We now ask at which pressure the elastic constant C11 of SiC (zinc blende) reaches 398 GPa, to within 2 GPa, and we answer this with calculations using PBEsol in Quantum ESPRESSO. Here the choice is limited: a run can be performed at 0, 2, 4 and 8 GPa, and at no other setting.

The search opens with a run at 4 GPa, which gives 406 GPa. We are above the target and need a second point to see which way to go. At 8 GPa the calculation gives 421 GPa. By a linear estimate from the last two runs, the target should lie at about 1.9 GPa. The run at 2 GPa, the nearest setting available, gives 398 GPa. Since this is within the tolerance of the target, the search ends at this point.